Which of 16 films with (111) faces has an electron affinity of 0.8 eV, within 0.2 eV? The electron affinity is calculated for one candidate at a time with PBEsol in GPAW 26.7.0. From earlier calculations, the band gap of every candidate is already known, as listed below.

<table>
<tr><th>candidate</th><th>crystal structure</th><th>film</th><th>band gap (eV)</th></tr>
<tr><td>Rb2TiCl6(111)</td><td>Fm-3m</td><td>11.4 Å</td><td>2.21</td></tr>
<tr><td>Na2O(111)</td><td>antifluorite</td><td>16.0 Å</td><td>1.70</td></tr>
<tr><td>SrCl2(111)</td><td>fluorite</td><td>16.0 Å</td><td>5.25</td></tr>
<tr><td>Mg2Si(111)</td><td>–</td><td>15 Å, Mg at the surface</td><td>0.38</td></tr>
<tr><td>Cs2HfCl6(111)</td><td>Fm-3m</td><td>17.8 Å</td><td>4.14</td></tr>
<tr><td>Rb2PdCl6(111)</td><td>Fm-3m</td><td>5.7 Å</td><td>1.56</td></tr>
<tr><td>Na4Ag2S3(111)</td><td>–</td><td>11 Å, Ag at the surface</td><td>0.69</td></tr>
<tr><td>Si(111)</td><td>diamond</td><td>6.3 Å, H-capped</td><td>1.31</td></tr>
<tr><td>C(111)</td><td>diamond</td><td>8.2 Å, H-capped</td><td>2.84</td></tr>
<tr><td>Ge4F(111)</td><td>–</td><td>13 Å, H-capped, F at the surface</td><td>0.20</td></tr>
<tr><td>Rb2SnBr6(111)</td><td>Fm-3m</td><td>18.4 Å</td><td>1.30</td></tr>
<tr><td>Ca2OsH6(111)</td><td>Fm-3m</td><td>12.4 Å</td><td>2.69</td></tr>
<tr><td>Cs2TeCl6(111)</td><td>Fm-3m</td><td>6.0 Å</td><td>2.72</td></tr>
<tr><td>Cs2SnI6(111)</td><td>Fm-3m</td><td>6.7 Å</td><td>0.56</td></tr>
<tr><td>SrF2(111)</td><td>–</td><td>10 Å, F at the surface</td><td>6.48</td></tr>
<tr><td>Cu2O(111)</td><td>Pn-3m</td><td>9.8 Å</td><td>0.56</td></tr>
</table>

Earlier results for films with (111) faces show that those with a larger band gap mostly have a smaller electron affinity. This guides the choice of candidates.

For Mg2Si(111), the first candidate, the result is 2.9 eV. The next candidate, Ca2OsH6(111), has a larger band gap (2.69 eV), as the last result was too high. It gives 1.2 eV. The last two results, joined by a straight line, point to a band gap of about 3.23 eV. Taking C(111) (2.84 eV), the closest remaining, gives 0.8 eV. That is close enough to 0.8 eV, so the search stops after three runs.